The density of Ba2TaBiO6 (Fm-3m) is to reach 7.704 g/cm³ within 0.006 g/cm³. The biaxial strain in the (110) plane needed is found by calculations with PET-OMat-S in UPET. Calculations can be run at -0.5, 0, +0.5 and +1 % and at no other settings.

The first run, at -0.5 %, gives 7.750 g/cm³. Current value: too high. Because stretching a crystal usually lowers its density, the search moves to +0.5 % and obtains 7.666 g/cm³. The last two runs, joined by a straight line, put the target near +0.05 %. At 0 %, the closest setting available: 7.708 g/cm³. The search is complete after three runs, as this result lies within tolerance.